## Tuning the mean nearest-neighbour distance of Ga2AsP (P-4m2) by biaxial strain in the (001) plane

For Ga2AsP (P-4m2), the biaxial strain in the (001) plane is sought at which the mean nearest-neighbour distance equals 2.4044 Å to within 0.0010 Å. The runs use PBEsol in Quantum ESPRESSO. Calculations can be done at 0, +0.75, +1.5 and +2.25 % and at no other setting.

Starting at +0.75 %, the result is 2.3944 Å. It is known that stretching a crystal usually moves its atoms apart. With the current value too low, the search continues at +2.25 %, which yields 2.4080 Å. With the target between the values at +0.75 % and +2.25 %, the setting +1.5 % is chosen next. It gives 2.4012 Å. The results for the adjacent settings +1.5 % and +2.25 % enclose 2.4044 Å, yet each lies outside the tolerance. The closest result belongs to +1.5 % and amounts to 2.4012 Å. Joining the two results by a straight line gives an estimate of about +1.85 % for the target.

The table below lists every run described above, in the order in which it was made.

| strain (%) | mean nearest-neighbour distance (Å) |
|---|---|
| 0.75 | 2.3944 |
| 2.25 | 2.4080 |
| 1.5 | 2.4012 |